## Identification of a crystal with a specified density among crystals of three elements

The density of 12 crystals of three elements is computed candidate by candidate at the r2SCAN+D3(BJ) level in the unnamed code until a value of 5.324 g/cm³ within 0.080 g/cm³ is obtained. The following table gives the mean atomic mass of each candidate, which is known in advance.

```
candidate	structure	mean atomic mass (u)
MgZn2Te3	Imm2	89.6
Ti3ReS8	Pmm2	48.9
MgTiO3	R-3	24.0
CaGaC	P4/nmm	40.6
InSbSe3	R3m	94.7
SnSeS	P-3m1	76.6
Ga4Te3Se	P-6m2	92.6
Ti3SnO8	Immm	32.5
ZrSeS	P1	67.4
Bi2S2O	P4/nmm	99.6
Ca2Al2Se5	P-3m1	58.8
Ga3AlN4	Pm	36.5
```

Among crystals of three elements, a higher density has mostly been found together with a higher mean atomic mass in earlier work. The selection is guided accordingly.

1. Calculation of the first candidate, InSbSe3, gives 5.989 g/cm³.
2. The result lies above the target, and the next candidate is therefore SnSeS, whose mean atomic mass is lower at 76.6 u. A value of 5.165 g/cm³ is obtained.
3. The value falls short of the target, so a candidate with a higher mean atomic mass is chosen. For MgZn2Te3 (89.6 u), 5.009 g/cm³ is obtained.
4. The value obtained for MgZn2Te3 does not follow the expected trend, suggesting that factors other than mean atomic mass play a role. Further candidates are calculated. A higher mean atomic mass is sought next because the value is too low, and Ga4Te3Se, with a mean atomic mass of 92.6 u, gives 5.306 g/cm³.

This result is within the tolerance, so this crystal was identified as the one sought.